We look for the biaxial strain in the (001) plane that gives BaZr2PbO6 (Pmm2) a minimum direct gap of 3.714 eV, within 0.010 eV, using PBEsol calculations in GPAW 26.7.0. The available runs cover -3, -2, -1 and 0 % and nothing in between.

Starting from -3 %, the calculation gives 3.796 eV.

An extreme setting was tried first, and the result was too high. The settings on the far side of it do not exist, so the search turns to -2 %. This run gives 3.715 eV.

The value meets the target of 3.714 eV within the tolerance. The search is complete after two runs.